# Biaxial strain in the (001) plane required for a target band gap in Si3Sn (P-4m2)

Task: find the biaxial strain in the (001) plane at which the band gap of Si3Sn (P-4m2) reaches 0.228 eV, within 0.010 eV. Calculations with optB88-vdW in SIESTA 5.4.2 answer this. Calculations can be set up at -0.75, 0, +0.75 and +1.5 % and at no other settings.

Starting at 0 % gives 0.314 eV. This is too high, and one run does not show which direction lowers it. A second run at -0.75 % gives 0.229 eV. This meets the target: -0.75 % gives 0.229 eV, after two runs.